Using VASP with PBE, the density of states near the Fermi level was computed candidate by candidate to find which of 10 films that contain niobium comes to 0.61 states/eV per atom within 0.03 states/eV per atom. Each candidate's mean nearest-neighbour distance has been obtained in earlier calculations. The values are summarised in the following table.

```json
[
  {"candidate": "NbMoSi4(100)", "crystal structure": "Cmmm", "film": "9.2 Å", "mean nearest-neighbour distance (Å)": 2.595},
  {"candidate": "NbW2(100)", "crystal structure": "I4/mmm", "film": "6.4 Å", "mean nearest-neighbour distance (Å)": 2.645},
  {"candidate": "TaNb2C3(001)", "crystal structure": "Immm", "film": "4.8 Å", "mean nearest-neighbour distance (Å)": 2.181},
  {"candidate": "ZrNb2N3(10-10)", "crystal structure": "–", "film": "8 Å, Zr at the surface", "mean nearest-neighbour distance (Å)": 2.180},
  {"candidate": "TaNbAsP(100)", "crystal structure": "Imm2", "film": "10.2 Å", "mean nearest-neighbour distance (Å)": 2.507},
  {"candidate": "NbWO4(100)", "crystal structure": "Cmmm", "film": "10.6 Å", "mean nearest-neighbour distance (Å)": 1.974},
  {"candidate": "NbWMo(010)", "crystal structure": "Fmm2", "film": "6.8 Å", "mean nearest-neighbour distance (Å)": 2.734},
  {"candidate": "Nb2CN(11-20)", "crystal structure": "P3m1", "film": "9.9 Å", "mean nearest-neighbour distance (Å)": 2.023},
  {"candidate": "TiNbMo2(001)", "crystal structure": "–", "film": "10 Å, Nb at the surface", "mean nearest-neighbour distance (Å)": 2.619},
  {"candidate": "TaNb3V2N6(10-10)", "crystal structure": "P-62m", "film": "4.3 Å", "mean nearest-neighbour distance (Å)": 2.037}
]
```

In earlier results for films that contain niobium, a larger mean nearest-neighbour distance usually came with a higher density of states near the Fermi level. Candidates were selected with this in mind. To begin, NbW2(100) is taken, giving a density of states near the Fermi level of 0.93 states/eV per atom. As the value is above the target, ZrNb2N3(10-10) is chosen next for its smaller mean nearest-neighbour distance of 2.180 Å, and it gives 0.41 states/eV per atom. Since the value falls short, a candidate with a larger mean nearest-neighbour distance comes next. That is TaNbAsP(100) (2.507 Å), which gives 0.49 states/eV per atom. Below target. Next is TiNbMo2(001), chosen for its larger mean nearest-neighbour distance (2.619 Å), with the result 1.17 states/eV per atom. Joining the last two results by a straight line gives an estimated mean nearest-neighbour distance of about 2.527 Å, and NbMoSi4(100), with 2.595 Å, is the closest candidate left. Its result is 0.62 states/eV per atom. This crystal is therefore the one sought, and the search ends here.